## Finding the biaxial strain in the (0001) plane that gives Ga2SbP (R3m) the wanted density

Goal: find the biaxial strain in the (0001) plane at which Ga2SbP (R3m) has a density of 5.210 g/cm³, give or take 0.010 g/cm³. Method: r2SCAN in VASP 6.6.1. The runs are limited to the following settings: -3, -2, -1 and 0 %.

First run at -1 %: 5.048 g/cm³.

The value so far is too low. Since stretching a crystal usually lowers its density, the next run goes to -3 %, which gives 5.210 g/cm³.

That is within the tolerance, so the search stops here.